# On the choice of strain along [010] under uniaxial stress that gives MgHf2O5 (Cmcm) a desired volume per atom

The question here is at which strain along [010] under uniaxial stress the volume per atom of MgHf2O5 (Cmcm) reaches 12.948 Å³, within 0.006 Å³, and calculations with PBEsol in VASP are used to answer it. The calculations, however, can be carried out only at the settings -2.4, -1.6, -0.8 and 0 %, and the answer must therefore be sought among these values.

The search opens with a run at 0 %, which gives 13.065 Å³. It is known that stretching a crystal usually gives it more volume. With the current value too high, this fixes the side on which the search must continue, and the run with −0.8 % returned 13.024 Å³.

The last two runs, joined by a straight line, suggest that the target is reached at about −2.28 %. We therefore take −2.4 %, the nearest setting, and obtain 12.945 Å³. That is close enough to 12.948 Å³, so no further run is needed.